## Finding the strain along [001] under uniaxial stress at which PtIr7 (Fmm2) reaches a target volume per atom

Which strain along [001] under uniaxial stress gives PtIr7 (Fmm2) a volume per atom of 14.39 Å³, to within 0.02 Å³? This is determined by calculations with r2SCAN in VASP 6.6.1. The choice of setting is restricted to -3, -1.5, 0, +1.5 and +3 %.

A first calculation at 0 % yields 14.48 Å³. Value too high. The correction follows from the fact that stretching a crystal usually gives it more volume, so -3 % is run next and gives 14.30 Å³.

The last two results, joined by a straight line, reach the target at about -1.5 %. At -1.5 %, the nearest available setting, the result is 14.39 Å³. This matches the target within tolerance. Three runs in total.